**In search of the right biaxial strain in its plane: the ionisation energy of MnBr2 (single layer)**

At which biaxial strain in its plane does the ionisation energy of MnBr2 (single layer) come to 8.15 eV, within 0.01 eV? I tried to answer this with r2SCAN0 calculations in the unnamed plane-wave code. The atomic positions and cells had been relaxed with PBE before I ran these calculations. The settings available to me were limited to 0, +0.5, +1 and +1.5 %.

I began with 0 %, which gives 8.05 eV. Because I had started at an extreme setting and fallen short, there was only one direction left to go. I moved to +1 % and obtained 8.12 eV. The linear estimate from the last two runs is about +1.43 %. The nearest setting I can use is +1.5 %, which gives 8.15 eV. This is within the tolerance, so the search is over.